At what biaxial strain in the (0001) plane does the mean nearest-neighbour distance of Mg5Hg3SeS7 (P3m1) reach 2.5018 Å, within 0.0009 Å? Calculations with SevenNet-l3i5 in SevenNet 0.13.0 answer this. No setting other than -2, -1, 0, +1 and +2 % is open for a run.

The search starts at 0 %. The result there is 2.5064 Å.

So far the result is too high. Since stretching a crystal usually moves its atoms apart, the search moves to −1 %. The value there is 2.5015 Å.

That is within the allowed distance from 2.5018 Å. The search is complete.